We have 11 crystals of space group R3m to choose from. We want one with a maximum zone-centre phonon frequency without LO shift of 178.76 cm⁻¹, give or take 20.00 cm⁻¹. Each candidate is calculated in turn with SevenNet-l3i5+D3(BJ) in SevenNet. First, the volume per atom of every candidate. Earlier calculations give these values:

\begin{tabular}{lr}
\hline
candidate & volume per atom (Å³) \\
\hline
Sc2O3 & 12.288 \\
BiSbTeSe2 & 28.758 \\
Si4GeC5 & 10.633 \\
Bi2TeSeS & 28.769 \\
Al2In3As3P2 & 25.078 \\
MoSeS & 18.260 \\
ZnSnSe2 & 26.803 \\
Mg4Cd3Se3S4 & 25.020 \\
InTe & 34.944 \\
Al2SbP & 24.329 \\
MgZn3CdO5 & 12.912 \\
\hline
\end{tabular}

We can lean on earlier results for crystals of space group R3m. In those, crystals with a larger volume per atom mostly had a lower maximum zone-centre phonon frequency without LO shift. The choice follows this trend. We start with Al2SbP. The result is 395.25 cm⁻¹. We are above the target. So we look for a larger volume per atom. InTe, at 34.944 Å³, gives 190.93 cm⁻¹. That is close enough to 178.76 cm⁻¹. This crystal is the one we wanted.